A crystal with an ionisation energy of 4.068 eV, within a tolerance of 0.090 eV, is sought among 9 films that contain magnesium. Calculations are performed one crystal at a time, with LDA in VASP. The crystal structures used here had previously been relaxed with HSE06.

The following values of band gap were taken from earlier calculations on the candidates.

```json
[
  {"candidate": "Mg2ZnSe2S(100)", "crystal structure": "Cmc2_1", "film": "18.5 Å", "band gap (eV)": 2.3},
  {"candidate": "MgZnSe2(110)", "crystal structure": "I-42d", "film": "8.2 Å", "band gap (eV)": 2.2},
  {"candidate": "MgTe(11-20)", "crystal structure": "NiAs type", "film": "6.3 Å", "band gap (eV)": 0.9},
  {"candidate": "Mg3BN3(110)", "crystal structure": "P4/mmm", "film": "8.7 Å", "band gap (eV)": 0.6},
  {"candidate": "MgF2(101)", "crystal structure": "rutile", "film": "12.8 Å", "band gap (eV)": 5.9},
  {"candidate": "SrMg2As2(11-20)", "crystal structure": "P-3m1", "film": "13.2 Å", "band gap (eV)": 1.1},
  {"candidate": "Mg2AlAgS4(100)", "crystal structure": "I-42m", "film": "14.2 Å", "band gap (eV)": 1.3},
  {"candidate": "Sr2MgSb2(110)", "crystal structure": "Cmc2_1", "film": "9.2 Å", "band gap (eV)": 0.7},
  {"candidate": "Mg2CdSeS2(010)", "crystal structure": "Cmc2_1", "film": "10.7 Å", "band gap (eV)": 2.2}
]
```

Among films that contain magnesium, a larger band gap has mostly been found together with a higher ionisation energy in earlier results, and the search is guided accordingly. A first calculation for Mg2CdSeS2(010) gave an ionisation energy of 6.342 eV. As the last result is too high, Mg3BN3(110), with a smaller band gap (0.6 eV), was calculated next and gave 4.128 eV. This is within the tolerance of the target, so this crystal is the one sought, and the search was ended after two runs.